The aim is to establish, by GFN1-xTB calculations in tblite, the biaxial strain in the (100) plane at which the density of GeSiC2 (P-4m2) equals 4.46 g/cm³ to within 0.01 g/cm³. For this study, calculations are possible at -1, 0, +1 and +2 % and at no other setting.

At 0 % the result is 4.40 g/cm³. With the current result too low, the search moves to -1 %, because stretching a crystal usually lowers its density. The new value is 4.47 g/cm³.

This is within tolerance of the target, so the search ends after two runs. For exactly 4.46 g/cm³, interpolation between the runs gives a setting of about -0.86 %.